The target is a band gap of 2.20 eV for ZrTiO4 (P2/c), to within 0.02 eV. Runs with WC in SIESTA 5.4.2 at different values of the thickness of a film with (001) faces are used to locate it. The geometries were taken from an earlier relaxation with PBEsol. The calculations are restricted to the following settings: 5.1, 7.6, 10.2 and 12.7 Å.

We begin at 10.2 Å, which yields 2.25 eV. That result is too high. To see which direction lowers it, a second run is made at 12.7 Å, giving 2.20 eV. The search is therefore complete after two runs.